**Thickness of a film with (010) faces as a means of setting the mean nearest-neighbour distance of Ga4Sb3As (Cm)**

Calculations with SevenNet-0 in SevenNet are used to locate the thickness of a film with (010) faces at which the mean nearest-neighbour distance of Ga4Sb3As (Cm) reaches 2.5479 Å to within 0.0010 Å. Runs are limited to 4.3, 6.4, 8.5 and 10.6 Å, and no intermediate settings are available.

We begin at 6.4 Å, which gives 2.5584 Å. This is too high, and a single run does not show which way to go, so a second run is made at 10.6 Å. It gives 2.5750 Å. The direction was wrong, so the search continues on the other side, at 4.3 Å. It yields 2.5477 Å. The target value is thus reached within the tolerance, and the search ends at this point.